Which shear strain between [11-20] and [1-100] brings the mean nearest-neighbour distance of HfTiN2 (P-6m2) to 2.151 Å? We accept results within 0.001 Å. Each run is done with VASP at the PBEsol level. Only the settings 0, +0.75, +1.5 and +2.25 % are available for runs.

Run 1 is at 0 % and gives 2.167 Å. The opening run used one end of the settings. Its value is above what we want. Only the settings on one side can help now. With +1.5 %, the result is 2.156 Å. A straight line through the last two points hits the target near +2.18 %. Running at +2.25 %, the closest setting, gives 2.151 Å. That is close enough to 2.151 Å. We stop after three runs.